At which biaxial strain in the (001) plane the in-plane stress of Si3GeO8 (C2) comes to 0.897 GPa, within 0.090 GPa, is settled here by calculations with MACE-MPA-0 in MACE. Only the settings -1.6, -0.8, +0.8 and +1.6 % were available for the runs.

With −0.8 % as the first setting, the result is −0.438 GPa.

It is known that more stretching needs more tensile stress. With the present value too low, the next run therefore uses +1.6 %, which yields 0.889 GPa.

With this value inside the tolerance, the search is complete after two runs.